Calculations with PBE in VASP were used to find the pressure that brought the mean nearest-neighbour distance of TiV2WO8 (P2/m) to 1.9184 Å, within 0.0010 Å. The runs were limited to 0, 2, 4 and 8 GPa. No other settings were possible.

Started at 4 GPa. Result: 1.9297 Å.

Since the value was too high and pressure usually brings the atoms closer together, the setting was moved to 8 GPa. That run gave 1.9187 Å. That met the target within the tolerance. The search was closed after two runs.